For Sr2HfRuO6 (I4/m), we look for the biaxial strain in the (001) plane at which the volume per atom comes to 13.451 Å³ within 0.030 Å³. All runs use MACE-MPA-0 and are done in MACE. Runs can be done at -1, 0, +1 and +2 %, but not at any setting in between or beyond.

A first calculation at 0 % yields 13.269 Å³. So far the value is too low. Since stretching a crystal usually gives it more volume, the next setting to try is +2 %, which gives 13.609 Å³.

Drawing a straight line through the last two points puts the target near +1.1 %, so we run at +1 %, the closest setting available, and get 13.437 Å³. That falls close enough to 13.451 Å³, and the search is done.